## Search among single layers for a target ionisation energy

Target: an ionisation energy of 7.7 eV (within 0.1 eV) among 13 single layers. Candidates are calculated one at a time with PBE0@PBE using GPAW. Structures used here come from an earlier relaxation with r2SCAN. The table lists the band gap of every candidate, taken from earlier calculations.

```
candidate     band gap (eV)
HfSnO3                  5.4
ZnMoTeO6                5.2
Mg2Br3Cl                5.5
Ge3Sb2O9                6.3
Al3GaTe4                2.7
AlCl3                   7.9
PbBr2                   4.3
Cd2I3Cl                 3.9
GaS                     3.9
BiSbBr2O2               3.3
Sn3BiSb5Te12            1.5
ZrHf3Se6S2              2.2
Cd2I2BrCl               4.2
```

Within single layers, earlier data link a larger band gap with a higher ionisation energy in most cases. This guides the choice, and the rule is not applied beyond single layers.

First candidate: AlCl3, giving 9.3 eV.

Too high: the search moves to a smaller band gap, choosing Mg2Br3Cl (5.5 eV). The result is 8.0 eV.

By linear estimate from the last two results, the target lies near a band gap of 4.9 eV. The closest remaining candidate, ZnMoTeO6 at 5.2 eV, gives 9.1 eV.

ZnMoTeO6 does not follow the rule of thumb, and the band gap evidently is not all that matters. The search goes on. The next candidate, BiSbBr2O2, has a smaller band gap of 3.3 eV and gives 7.7 eV.

The value lies within the tolerance, so this crystal is the answer to the search.